Films that contain tellurium: selection by work function

Target: a work function of 4.524 eV, within 0.070 eV, among 12 films that contain tellurium. Each candidate is calculated separately with PBEsol in the unnamed code.

For each candidate, the mean nearest-neighbour distance from earlier calculations is as follows.

```
candidate             crystal structure                     film  mean nearest-neighbour distance (Å)
Sc9In7Tl2Te18(10-10)                  –  11 Å, Tl at the surface                                2.873
Ta2NbTe6(010)                      C2/m                    7.2 Å                                2.637
PdTe2(11-20)                  CdI2 type                    6.1 Å                                2.621
Cu2SnTe3(010)                      Imm2                    6.4 Å                                2.539
Ag4TeSe5(110)                      I4/m                    6.2 Å                                2.639
Ba3Ca2Mo15Te15(0001)                  –  11 Å, Ca at the surface                                2.777
GeSb2Te4(10-11)                    R-3m                    7.6 Å                                2.816
BaMo3Te3(0001)                   P6_3/m                    6.8 Å                                2.765
ThSbTe(100)                      P4/nmm                    4.4 Å                                3.139
Al2TeC(11-20)                       R3m                   16.3 Å                                2.104
La3PTe2(110)                     I4/mmm                    6.3 Å                                2.970
Cd4TeS3(11-20)                     R-3m                    5.8 Å                                2.687
```

For films that contain tellurium, earlier results indicate that the work function is mostly smaller when the mean nearest-neighbour distance is larger. This is used to select candidates. Starting with BaMo3Te3(0001) gives 3.258 eV. Below target, so the next choice is Al2TeC(11-20), with a smaller mean nearest-neighbour distance of 2.104 Å. It yields 4.478 eV. With a deviation from 4.524 eV inside the tolerance, this crystal is the one sought.